**Locating the biaxial strain in the (001) plane that yields a desired minimum direct gap for Na2S (antifluorite)**

This section locates the biaxial strain in the (001) plane at which the calculated minimum direct gap of Na2S (antifluorite) equals 2.31 eV, within 0.01 eV. All runs use PBEsol in VASP. Only the settings -2, -1, 0, +1 and +2 % are admissible for the calculations.

A first calculation at -1 % returns 2.47 eV.

The value is too high. To learn which way to move, a second run at +1 % is made, giving 2.37 eV.

The last two results, joined by a straight line, meet the target at roughly +2.2 %. At +2 %, the nearest setting, the calculation yields 2.31 eV.

This value falls inside the tolerance, which concludes the search.